The question here is which of 13 crystals that contain indium has a formation energy of −0.56 eV/atom, to within 0.04 eV/atom. We calculate the formation energy for one candidate at a time with r2SCAN in VASP. Earlier calculations give the following mean nearest-neighbour distances for the candidates.

\begin{tabular}{lr}
\hline
candidate & mean nearest-neighbour distance (Å) \\
\hline
AlGaIn2N4 (P3m1) & 1.9943 \\
Ba2NbInO6 (P4/mmm) & 2.1843 \\
YInN2 (C2/m) & 2.3329 \\
In2Ge (antifluorite) & 2.9572 \\
In2Cu2Te3S (C2) & 2.4693 \\
In5Sb4P (R3m) & 2.7497 \\
Al2Ga5InAs8 (Cm) & 2.4605 \\
Al3InSb4 (Pmm2) & 2.7169 \\
Li2LaIn (Heusler) & 3.0811 \\
In4Sb2AsP (Pc) & 2.6529 \\
In2TeSe (P4/mmm) & 3.1982 \\
In3SbAs2 (Imm2) & 2.6749 \\
AlInP2 (R3m) & 2.4100 \\
\hline
\end{tabular}

Earlier results for crystals that contain indium show that those with a larger mean nearest-neighbour distance mostly have a higher formation energy, which guides the choice.

For Li2LaIn, the first candidate, the calculated formation energy is −0.42 eV/atom. The result is too high. Choosing a smaller mean nearest-neighbour distance, we take In2Ge, whose mean nearest-neighbour distance is 2.9572 Å, and get 0.12 eV/atom. For In2Ge, the result moves away from the target, which the rule of thumb did not lead us to expect. Other factors besides the mean nearest-neighbour distance must play a part, so the search goes on. Since the value is too high, a crystal with a smaller mean nearest-neighbour distance comes next. That is In4Sb2AsP, at 2.6529 Å, and it yields −0.27 eV/atom. From a straight line through the last two results, the mean nearest-neighbour distance we want is about 2.4266 Å. The nearest remaining candidate is AlInP2 (2.4100 Å), giving −0.53 eV/atom. This is the crystal in question, found after four runs.